The task is to locate the share of Nb replaced by V at which NbFeSb (half-Heusler) reaches a density of 8.78 g/cm³, with a tolerance of 0.04 g/cm³. Calculations were done with PBEsol in VASP. Only the following settings can be checked: 0, 25, 50, 75 and 100 %.

The first run, at 50 %, gives 8.44 g/cm³.
Since the value is too low and the direction is not yet known, a second run was made at 75 %. It gives 8.27 g/cm³.
Since the last step moved away from the target, the next run is at 25 %, on the opposite side. Result: 8.62 g/cm³.
A straight line through the last two runs reaches the target at about 2 %. The nearest available setting is 0 %, which gives 8.80 g/cm³.
That is within tolerance of the target, so the search stops here.